Searching crystals that contain barium for a target effective electron mass

Calculations with PBE in FLEUR MaX-R8.1, made for one candidate at a time, are to find which of 9 crystals that contain barium has an effective electron mass of 0.51 mₑ, within 0.02 mₑ. Before these calculations, the structures were relaxed with r2SCAN. The table below lists the minimum direct gap of each candidate, taken from calculations made earlier.

```
candidate,structure,minimum direct gap (eV)
Ba2TiSnO6,Fm-3m,2.98
BaSrTi2O6,P4/mmm,1.91
Ba2HfTiO6,Fm-3m,2.48
BaCu2S2,I4/mmm,0.52
Ba2TiPbO6,Fm-3m,1.59
Ba2ZrTiO6,Fm-3m,2.39
BaAg2S2,I4/mmm,1.03
BaZrO3,cubic perovskite,3.42
BaClF,P4/nmm,5.43
```

For crystals that contain barium, previous results indicate that the effective electron mass is mostly larger where the minimum direct gap is larger. The search uses this to select candidates. Ba2TiSnO6 is taken first, with a result of 0.47 mₑ. The result is too low. The next candidate therefore has a larger minimum direct gap: BaZrO3, at 3.42 eV, which gives 0.50 mₑ. This crystal meets the target, and the search ends after two runs.